At which strain along [0001] under uniaxial stress does the band gap of CdZnS2 (P3m1) reach 1.492 eV? A deviation of 0.007 eV is allowed. The runs use PBE in FLEUR. A separate method was used for the structures. They were relaxed with PBEsol first. The settings at which a calculation may be performed are restricted to -1, 0, +1 and +2 %.

Start at +1 %. The result is 1.401 eV.

The result falls short of the target. A second run is needed to find the direction. At -1 % the value is 1.494 eV. The value is close enough to the target. No further runs are needed.